Finding a crystal with a set elastic constant C13 among crystals that contain zirconium

The task is to find, among 8 crystals that contain zirconium, one whose elastic constant C13 is 116.46 GPa, within 5.00 GPa. Candidates are calculated one after another with PET-OMat-S in UPET 0.3.1. The table below lists the formation energy for each candidate, taken from earlier calculations.

| candidate | structure | formation energy (eV/atom) |
|---|---|---|
| ZrNbSiGe | R3m | -0.4696 |
| ZrGe5Pb4 | I-4 | 0.3018 |
| Zr2VC | P6_3/mmc | -0.2229 |
| ZrAgGe2 | P4/nmm | -0.3834 |
| BaLu2Zr | P-6m2 | 0.2454 |
| ZrTa2Nb2N5 | R3m | -1.0961 |
| Zr2TaNbN4 | P-6m2 | -1.4276 |
| ZrHfN2 | I4_1/amd | -1.8153 |

Among crystals that contain zirconium, a higher formation energy has mostly gone with a lower elastic constant C13 in earlier results, and this guides which candidate we try.

1. For BaLu2Zr, the first crystal calculated, the elastic constant C13 is 16.29 GPa.
2. That's too low, so next is a crystal with a lower formation energy: ZrNbSiGe, at -0.4696 eV/atom. It gives 112.47 GPa.

The result is close enough to 116.46 GPa, so we have found the crystal we were after.